Among 13 crystals of space group R3, a crystal with a minimum direct gap of 0.660 eV within 0.070 eV is sought. The candidates are calculated one after another with PBE in VASP 6.6.1. Prior to these calculations, the structures were relaxed with PBEsol.

For all candidates the mean atomic mass is available beforehand, as given below.

| candidate | mean atomic mass (u) |
|---|---|
| Ce2SnPbO6 | 70.21 |
| Ga5InN6 | 45.62 |
| ScGa5N6 | 39.80 |
| Li7BiO6 | 25.25 |
| InNi2AsO6 | 40.31 |
| NaNb2AgO6 | 41.27 |
| InNi2PO6 | 35.92 |
| ZnCdSi2S6 | 42.63 |
| ZnCdSi2Se6 | 70.78 |
| KNaNb2O6 | 34.39 |
| Li2BiAsO6 | 39.38 |
| AlInO3 | 37.96 |
| Li2NbBiO6 | 41.18 |

Earlier results indicate that, within crystals of space group R3, the minimum direct gap mostly falls as the mean atomic mass rises: those with a higher mean atomic mass have a smaller minimum direct gap. The search was directed on this basis. Calculation of Ce2SnPbO6 as the first candidate yields 1.247 eV. The value is too high, and ZnCdSi2Se6, having a higher mean atomic mass of 70.78 u, is therefore examined. It gives 0.621 eV. The target of 0.660 eV is reached within the tolerance, and the search was completed after two runs with this crystal.